**Finding the biaxial strain in the plane normal to [001] that gives TlBr (CsCl type) a chosen pressure**

Here the pressure of TlBr (CsCl type) should come out at -0.45 GPa, within 0.05 GPa. The unknown is the biaxial strain in the plane normal to [001]. We search for it with PBEsol runs in the unnamed code. The available settings are -1, -0.5, +1.5 and +2 %. No others can be run.

To begin, we take -0.5 %. This yields 0.15 GPa. So far the value is too high. Since stretching a crystal lowers the pressure in it, the search moves to +1.5 %. The result is -0.45 GPa. This meets the target of -0.45 GPa. We stop here.